The question is which biaxial strain in the (001) plane brings the volume per atom of GaAlP2 (P-4m2) to 20.689 Å³, within 0.030 Å³. Calculations with SevenNet-0 in SevenNet answer it. Runs are possible only at -2, -1, 0, +1 and +2 %.

First setting: 0 %. Result: 20.884 Å³. The value so far is too high. It is known that stretching a crystal usually gives it more volume. This points to -1 %. The run there gave 20.708 Å³. This is close enough to 20.689 Å³. The search is complete.